The search covers 14 crystals that contain lanthanum, with a target formation energy of −2.3992 eV/atom and a tolerance of 0.1000 eV/atom. Calculations are made with r2SCAN in the unnamed plane-wave code, one candidate at a time. The table below lists the volume per atom of every candidate, as obtained in earlier calculations.

```
candidate   structure  volume per atom (Å³)
LaPtSb          P-6m2                  25.6
La2HSeSF        P-6m2                  19.8
Ba2LaSbO6       Fm-3m                  16.3
LaAlSi          P-6m2                  23.1
LaTiO3           Pnma                  12.3
La3ScN          Pm-3m                  27.8
LaTaPb2O6        Pmm2                  17.4
KLaZrTiO6        P2/m                  13.0
LaNbAlPbO6     P4/nmm                  12.2
LiLaGe         P6_3mc                  23.6
NaLaSn2O6      P4/mmm                  13.2
La2TaN3O         Immm                  14.9
La4C4SO3           Cm                  19.2
KLaTi2O6       P4/mmm                  11.9
```

For crystals that contain lanthanum, earlier calculations indicate that the formation energy is mostly higher where the volume per atom is larger. Candidates are selected with this in mind.

KLaZrTiO6 is calculated first, giving −3.3745 eV/atom.

The result is too low. LaTaPb2O6, whose volume per atom is larger at 17.4 Å³, follows and gives −2.4372 eV/atom.

A value of −2.4372 eV/atom is obtained for LaTaPb2O6, meeting the target of −2.3992 eV/atom. Two runs were needed in total.